### Ti2AlGa (Cmmm): adjusting biaxial strain in the (100) plane to reach a given density

At what biaxial strain in the (100) plane does Ti2AlGa (Cmmm) have a density of 5.227 g/cm³, to within 0.009 g/cm³? I find out with calculations in GPAW, using PBEsol. Only the settings -1.5, -0.75, 0, +0.75 and +1.5 % are open to calculation.

I start at -1.5 % and obtain 5.251 g/cm³. The value so far is too high. Since stretching a crystal usually lowers its density, I move to -0.75 %, which gives 5.205 g/cm³. The target of 5.227 g/cm³ lies between the results for -1.5 % and -0.75 %, which are neighbouring settings, but neither result is within the tolerance. The closest is -0.75 %, with 5.205 g/cm³. A straight line between the two results reaches the target at about -1.11 %.